**Mean nearest-neighbour distance of Ni3Sn4 (C2/m) as a function of shear strain between [010] and [100]**

The shear strain between [010] and [100] at which Ni3Sn4 (C2/m) attains a mean nearest-neighbour distance of 2.582 Å, within 0.001 Å, is sought through calculations with r2SCAN in the unnamed plane-wave code. Results are available solely for 0, +1.2, +2.4 and +3.6 %.

A first calculation at 0 % yields 2.584 Å. Since the result at the extreme setting was already too high, the search continues on the one remaining side with +1.2 %, which gives 2.582 Å. This meets the target within the tolerance and concludes the search.